## Adjusting the biaxial strain in the (001) plane to obtain the required volume per atom in ZrSiO4 (I4_1/a)

For ZrSiO4 (I4_1/a), the biaxial strain in the (001) plane is sought at which the volume per atom equals 10.06 Å³ within 0.01 Å³. The search uses rigid-ion Morse as implemented in LAMMPS. It should be borne in mind that the workflow permits runs at -1, -0.5, 0, +0.5 and +1 % alone.

The first run, at 0 %, gives 9.94 Å³. The value so far is too low. Since stretching a crystal usually gives it more volume, the next setting lies on the side this indicates, and +1 % gives 10.06 Å³. With this the target of 10.06 Å³ is met to within tolerance, and no further runs are needed.